## Matching a required ionisation energy within a set of films that contain germanium

The task: among 8 films that contain germanium, find one with an ionisation energy of 4.75 eV, give or take 0.09 eV. Each candidate is calculated separately with LDA, using GPAW. The atomic positions and cell shapes were taken from a relaxation with PBE.

Here is the band gap of each candidate, taken from earlier calculations.

| candidate | crystal structure | film | band gap (eV) |
|---|---|---|---|
| HfGeO4(100) | I-4m2 | 7.7 Å | 2.496 |
| SiGe(010) | Amm2 | 13.9 Å, H-capped | 0.758 |
| GeSnTeS(11-20) | R3m | 8.3 Å | 0.826 |
| Ge3TeSeS(010) | Cm | 6.0 Å | 0.926 |
| SnGeSiC(11-20) | P3m1 | 3.7 Å | 0.727 |
| MgGeO3(0001) | R-3 | 4.6 Å | 3.212 |
| Li2WGeO6(11-20) | R-3 | 10.1 Å | 2.061 |
| GeSn(110) | zinc blende | 11.0 Å, H-capped | 0.198 |

Among films that contain germanium, a larger band gap has mostly gone with a higher ionisation energy in earlier results, which tells us where to look.

Starting with Li2WGeO6(11-20), we get 6.88 eV.

Too high a result points to a smaller band gap, and GeSn(110), at 0.198 eV, is calculated next, yielding 4.60 eV.

Since the result is too low, SnGeSiC(11-20) comes next. Its band gap of 0.727 eV is larger. The calculation gives 4.99 eV.

At this point the exercise has a clear outcome. Following the rule, the wanted crystal should have a band gap from 0.198 eV to 0.727 eV, but no untried candidate lies in that interval. Of the crystals we did compute, GeSn(110) came nearest, with 4.60 eV. In all, the search took three runs.